The question was which of these 14 crystals that contain gallium has an effective electron mass of 0.345 mₑ, give or take 0.020 mₑ. I ran the candidates one by one with PBEsol in Quantum ESPRESSO.

Below is what earlier calculations give for the minimum direct gap of each candidate.

| candidate | minimum direct gap (eV) |
|---|---|
| GaInAsP (I2_12_12_1) | 0.4 |
| ScGa5N6 (Cm) | 2.2 |
| YSc2GaN4 (R-3m) | 1.4 |
| SrGa2Se4 (Cccm) | 1.8 |
| Ga3AlN4 (R3m) | 2.1 |
| GaIn2P3 (Imm2) | 0.8 |
| Ga3As2P (P6_3mc) | 0.7 |
| Ga4TeSeS2 (Pm) | 1.5 |
| ScGaCu2O4 (P-3m1) | 1.6 |
| LiGaO2 (I4_1/amd) | 3.7 |
| MgGa2GeN4 (Pmm2) | 1.0 |
| Ga3AsP2 (I-4m2) | 1.3 |
| GaCuS2 (R-3m) | 1.4 |
| Li2AlGaO4 (Pc) | 4.1 |

I chose by minimum direct gap. In earlier results for crystals that contain gallium, crystals with a larger minimum direct gap mostly have a larger effective electron mass. MgGa2GeN4 came first, with a result of 0.179 mₑ. That is too low, so I picked a crystal with a larger minimum direct gap: ScGa5N6, at 2.2 eV. It gave 0.207 mₑ. Too low. Next was LiGaO2, with a larger minimum direct gap of 3.7 eV. The result was 0.347 mₑ. This one fits, so I stopped here.